### Tuning the volume per atom of BaZrS3 (Pnma) by share of Zr replaced by Hf

We determine the share of Zr replaced by Hf at which the volume per atom of BaZrS3 (Pnma) reaches 24.36 Å³, within 0.02 Å³, using PET-OMAD-S calculations in UPET. Calculations are available only at 0, 25, 50, 75 and 100 %.

The first run, at 25 %, gives 24.24 Å³.

The value is too low. One run cannot indicate the direction, so we add a second run at 0 %, which gives 24.36 Å³.

This result lies within the tolerance, which ends the search after two runs.